### Adjusting biaxial strain in its plane to reach a chosen film height for Hf2TeSe2S (single layer)

Runs with PBEsol in VASP 6.6.1 are used to pin down the biaxial strain in its plane at which the film height of Hf2TeSe2S (single layer) equals 3.52 Å, to within 0.01 Å. For reference, the available settings are -1.6, -0.8, 0, +0.8 and +1.6 %, and no others.

A first calculation at 0 % comes out at 3.46 Å. The value is below the target. With only one point the direction is unknown, so we try -1.6 %, which gives 3.52 Å. Inside the tolerance, so no further runs are needed. Two runs in all.